# Adjusting biaxial strain in the (0001) plane to reach a target density in InGe2SbTe5 (P3m1)

Calculations at the rVV10 level in the unnamed plane-wave code are used here to find at which biaxial strain in the (0001) plane the density of InGe2SbTe5 (P3m1) equals 6.07 g/cm³, within 0.01 g/cm³. At present, the calculations can be carried out at -2.4, -1.2, 0, +1.2 and +2.4 % only.

The first run, at 0 %, gives 6.02 g/cm³. Our value at this stage is too low, and stretching a crystal usually lowers its density. The next setting is therefore -1.2 %, with a result of 6.07 g/cm³. This lies within the tolerance, so the search ends here.